We sought the share of Si replaced by Sn at which the lattice parameter a of Si3GeO8 (Pmmm) reaches 2.739 Å, within 0.020 Å, using SevenNet-0 calculations in SevenNet. Runs are available at 0, 33.3, 66.7 and 100 % and at no other settings.

The first run, at 66.7 %, gives 3.025 Å.

The value is too high. A further run at 0 % was needed to determine the direction of the trend, and gives 2.749 Å. With the target of 2.739 Å now matched within the tolerance, the search ends after two runs.